Which of the crystals that contain indium has the wanted mean nearest-neighbour distance

Calculations in the chgnet package with CHGNet 0.3.0 give the mean nearest-neighbour distance of one candidate at a time. The search covers 12 crystals that contain indium. The target is 2.4838 Å, within 0.0400 Å. Each candidate comes with a known mean atomic mass:

| candidate | mean atomic mass (u) |
|---|---|
| GaIn3P4 (P-43m) | 67 |
| AlIn2P3 (P-3m1) | 58 |
| AlIn4BN6 (P3m1) | 48 |
| Al5InAs6 (P3m1) | 58 |
| Al2GaInP4 (P-42m) | 45 |
| La3In4Ge (I4/mcm) | 119 |
| AlInAs2 (P-4m2) | 73 |
| KInPd (half-Heusler) | 87 |
| InNi2PO6 (R3) | 36 |
| La3InN (Pm-3m) | 109 |
| GaInAs2 (P-4m2) | 84 |
| In4CN2O (I-42m) | 64 |

Earlier results for crystals that contain indium show a trend. Those with a higher mean atomic mass mostly have a larger mean nearest-neighbour distance. This guides the choice.

1. First up: AlIn4BN6, with a mean nearest-neighbour distance of 1.9645 Å.
2. That is too low. So a crystal with a higher mean atomic mass comes next: GaInAs2, whose mean atomic mass is 84 u. It gives 2.5516 Å.
3. That is too high. So a crystal with a lower mean atomic mass comes next: AlInAs2, whose mean atomic mass is 73 u. It gives 2.5339 Å.
4. The value is above the target. Next is GaIn3P4, with a lower mean atomic mass of 67 u. It gives 2.4596 Å.

It meets the tolerance. This crystal is the answer, found after four runs.